## Choice of a crystal among sheets that contain germanium by energy above the bulk

Which of 12 sheets that contain germanium has an energy above the bulk of 0.295 J/m², within 0.009 J/m²? The energy above the bulk is calculated with LDA in SIESTA, one candidate at a time. The following table lists the mean nearest-neighbour distance for every candidate, taken from earlier calculations.

```
candidate	form	mean nearest-neighbour distance (Å)
Ge2Bi2Se5	single layer	2.82
ScGeBiTe4	2 layers	2.93
Cr2SiGeTe6	single layer	2.55
ScGe2SbSe5	2 layers	2.73
GeBiSbTe4	single layer	2.98
GeTeSe	2 layers	2.68
GeSnBi4Te8	2 layers	3.03
GeBiSbSe4	single layer	2.79
GeSnSe4	3 layers	2.62
GaGeTe	single layer	2.50
GeSn2Se3S3	2 layers	2.56
TiGePTe2	3 layers	2.65
```

Earlier results for sheets that contain germanium show that those with a larger mean nearest-neighbour distance mostly have a higher energy above the bulk. This guides the choice among the candidates.

The calculation for TiGePTe2 comes first and yields 0.393 J/m². This is too high, so the next candidate has a smaller mean nearest-neighbour distance: GaGeTe, at 2.50 Å. It gives 0.208 J/m². A linear estimate from the last two results points to a mean nearest-neighbour distance of about 2.57 Å. The closest remaining candidate is GeSn2Se3S3, at 2.56 Å, which gives 0.296 J/m². Its result meets the target of 0.295 J/m² within the tolerance, and the search among the crystals ends.